We ask which of 13 crystals of space group P3m1 that contain selenium has an effective electron mass of 0.12 mₑ, within 0.01 mₑ. We compute the effective electron mass for one candidate at a time with PBE in FLEUR. The crystal structures were relaxed beforehand with PBEsol. The following table lists the band gap of every candidate from earlier calculations.

```
candidate	band gap (eV)
NaSbTeSe	0.371
MgZn2Se3	1.556
Zn3SeS2	1.621
ZnSnSeS	0.727
Zn2HgSeS2	0.636
Pb2SeS	1.143
MgCdHgSe3	0.306
ZnBeTeSe	1.427
NaBiTeSe	0.846
MgZnSe2	1.694
ZnPbSeS	0.680
ZnCdSe2	0.778
ZnCd2Te2Se	0.449
```

The choice of candidates follows a trend in earlier results for crystals of space group P3m1 that contain selenium. There, a larger band gap mostly comes with a larger effective electron mass.

Zn3SeS2 is calculated first. The result is 0.15 mₑ. The result is too high. We therefore pick a crystal with a smaller band gap: ZnBeTeSe, at 1.427 eV. It gives 0.16 mₑ. The result for ZnBeTeSe moved away from the target, against the rule of thumb. The band gap is therefore not the only factor. The search continues. Since the value is above the target, we try Pb2SeS, with a smaller band gap of 1.143 eV. This gives 0.30 mₑ. Against the rule of thumb, Pb2SeS increases the distance to the target. The band gap is thus not all that counts. Since the value is above the target, we try NaSbTeSe, with a smaller band gap of 0.371 eV. This gives 0.12 mₑ. The search is complete after four runs, as this crystal meets the target within the tolerance.